Here the task is to find, among 13 crystals of space group P4/mmm, a crystal with a mean nearest-neighbour distance of 2.7071 Å, within 0.0400 Å. The mean nearest-neighbour distance is calculated in Quantum ESPRESSO 7.5 with PBEsol, candidate by candidate.

The candidates and their known mean atomic masses are as follows.

| candidate | mean atomic mass (u) |
|---|---|
| FeNiO2 | 36.6 |
| PtIrW6 | 186.3 |
| Ti2ZnPt | 89.0 |
| CaMgS2 | 32.1 |
| TaVCN | 64.5 |
| MgZr2IN3 | 53.7 |
| BaTiSO2 | 49.9 |
| SrFeCO2 | 37.5 |
| ZnNiRu2 | 81.6 |
| Cs2BrCl | 95.3 |
| Ca2SnPI3 | 87.2 |
| LiAuSe | 94.3 |
| Sr2TiTaO6 | 50.0 |

Previous results for crystals of space group P4/mmm show mean atomic mass and mean nearest-neighbour distance rising mostly together, those with a higher mean atomic mass having a larger mean nearest-neighbour distance. This guides the selection. First, BaTiSO2 is calculated. Its mean nearest-neighbour distance comes out as 2.2761 Å. The value falls short of the target, so the search moves to a higher mean atomic mass, taking Ti2ZnPt (89.0 u). Its result is 2.6986 Å. This crystal is therefore the one sought, and the search ends.